**Finding the strain along [100] under uniaxial stress that gives MgZnO2 (Cm) a chosen volume per atom**

The question is which strain along [100] under uniaxial stress brings the volume per atom of MgZnO2 (Cm) to 11.781 Å³ within 0.007 Å³. It is answered by runs with PBEsol in SIESTA. The available settings are limited to -3, -2, -1 and 0 %.

The first run is at 0 % and gives 11.927 Å³. So far the value is too high. It is known that stretching a crystal usually gives it more volume. This points to -2 % as the next setting. The result is 11.839 Å³. A straight line through the last two runs reaches the target near -3.3 %. The nearest available setting is -3 %, which gives 11.786 Å³. This meets the target of 11.781 Å³. The search took three runs.